**Crystals of space group Fm-3m: selection by density**

Objective: a density of 4.0 g/cm³ ± 0.1 g/cm³ among 9 crystals of space group Fm-3m. Method: PBE in GPAW 26.7.0, one candidate per run.

Values of mean atomic mass, available for all candidates, are given in the following table.

| candidate | mean atomic mass (u) |
|---|---|
| K2PtH6 | 31.0 |
| Na6AgAuO2 | 47.5 |
| VCrCl2F6 | 28.8 |
| Ba2ZnTeO6 | 56.4 |
| Ba2ScNbO6 | 50.9 |
| K6MnCl8 | 38.2 |
| Rb2NaFeF6 | 36.4 |
| Sr2CoWS6 | 61.0 |
| Li3Hg | 55.4 |

Guiding rule, from earlier results for crystals of space group Fm-3m: the mean atomic mass and the density mostly rise together, so a higher mean atomic mass points to a higher density.

1. K2PtH6 is calculated first and gives 3.4 g/cm³.
2. Below target. The next candidate, K6MnCl8, has a higher mean atomic mass of 38.2 u and returns 2.0 g/cm³.
3. K6MnCl8 deviates from the expected trend: its value moved away from the target. Mean atomic mass alone does not determine the outcome. Continuing. Since the result is below target, Li3Hg is chosen for its higher mean atomic mass of 55.4 u. It gives 5.2 g/cm³.
4. A straight line through the two latest points meets the target near a mean atomic mass of 49.0 u, so Na6AgAuO2 (47.5 u) is chosen. Result: 3.9 g/cm³.

The value agrees with 4.0 g/cm³ within tolerance, which identifies this crystal as the one being searched for.